The aim of this series is to determine at which biaxial strain in the (100) plane the mean nearest-neighbour distance of AlGaInSb3 (Imm2) reaches 2.719 Å, within 0.002 Å. Calculations with PET-OMat-S in UPET are used to answer this. The available settings are limited to -1, 0, +1 and +2 %, and calculations at intermediate values are not possible.

The initial run was made at +1 % and produced 2.743 Å. The value obtained so far is too high. Since stretching a crystal usually moves its atoms apart, the next run was made at 0 %, which gives 2.733 Å. On a straight-line estimate through the last two results, the target lies at about -1.4 %. The next run was therefore made at -1 %, the nearest possible setting, and gave 2.718 Å. This value agrees with the target of 2.719 Å within the tolerance, and the search ends here.

The runs described above are listed below in the order in which they were carried out.

\begin{tabular}{lr}
\hline
strain (\%) & mean nearest-neighbour distance (Å) \\
\hline
1 & 2.743 \\
0 & 2.733 \\
-1 & 2.718 \\
\hline
\end{tabular}